Which pressure gives AlNiCu (Imma) a lattice parameter b of 4.7926 Å, within 0.0030 Å? We find out by calculation with PBEsol in VASP. Only the settings 0, 1.5, 3, 4.5 and 6 GPa are open to us.

The first run, at 4.5 GPa, gives 4.7782 Å. At this point the value is too low. A known fact helps here: pressure usually shortens the lattice parameters. It points the search toward 1.5 GPa. The value for 1.5 GPa is 4.8079 Å. The last two runs define a straight line. That line hits the target at roughly 3.0 GPa. The run at 3 GPa, the nearest setting, gives 4.7935 Å. The result is close enough to 4.7926 Å. The search is complete after three runs.